The question is at which biaxial strain in the (0001) plane the maximum zone-centre phonon frequency without LO shift of SiGeSn2 (P3m1) reaches 354.25 cm⁻¹, within 0.80 cm⁻¹. I answered it with GFN1-xTB calculations in tblite. Only the following settings are available for the runs: -0.75, 0, +0.75 and +1.5 %.

At +0.75 % the result is 350.02 cm⁻¹. Too low, but a single run doesn't show the trend. A second run at -0.75 % gives 359.04 cm⁻¹. Drawing a straight line through the last two points puts the target near +0.05 %. The closest setting I can use is 0 %, and it gives 354.46 cm⁻¹. That meets the target within the tolerance, and the search ends here.